In this example we had 10 films that contain palladium and wanted to find one with a surface energy of 2.230 J/m², within 0.060 J/m². We calculated the surface energy with PBEsol in Quantum ESPRESSO, one candidate at a time. Before starting, we collected the mean nearest-neighbour distance of every candidate from earlier calculations, as shown in the following table.

```json
[
  {"candidate": "MnPdTe2(10-10)", "crystal structure": "P-3m1", "film": "10.7 Å", "mean nearest-neighbour distance (Å)": 2.740},
  {"candidate": "PdTeSe(11-20)", "crystal structure": "P3m1", "film": "9.8 Å", "mean nearest-neighbour distance (Å)": 2.510},
  {"candidate": "PdPtSi2(010)", "crystal structure": "Pmc2_1", "film": "6.0 Å", "mean nearest-neighbour distance (Å)": 2.372},
  {"candidate": "CoPd(11-20)", "crystal structure": "WC type", "film": "5.3 Å", "mean nearest-neighbour distance (Å)": 2.397},
  {"candidate": "NiPdGe2(010)", "crystal structure": "Pmc2_1", "film": "12.0 Å", "mean nearest-neighbour distance (Å)": 2.397},
  {"candidate": "PdPtTe2(11-20)", "crystal structure": "R3m", "film": "4.0 Å", "mean nearest-neighbour distance (Å)": 2.548},
  {"candidate": "AlPd(110)", "crystal structure": "CsCl type", "film": "6.5 Å", "mean nearest-neighbour distance (Å)": 2.589},
  {"candidate": "CrPdSb2(10-10)", "crystal structure": "P-3m1", "film": "10.6 Å", "mean nearest-neighbour distance (Å)": 2.687},
  {"candidate": "PdRuSi2(001)", "crystal structure": "P2_1", "film": "4.7 Å", "mean nearest-neighbour distance (Å)": 2.411},
  {"candidate": "AuPdSn8(010)", "crystal structure": "C222", "film": "11.6 Å", "mean nearest-neighbour distance (Å)": 2.770}
]
```

We used a trend seen in earlier results for films that contain palladium: those with a larger mean nearest-neighbour distance mostly had a lower surface energy. This guided which candidate we picked.

The first candidate was PdRuSi2(001), and its surface energy came out as 1.430 J/m². The result was below the target. We therefore picked PdPtSi2(010), with a smaller mean nearest-neighbour distance of 2.372 Å, and got 2.204 J/m². That was close enough, and we had found the crystal we were after.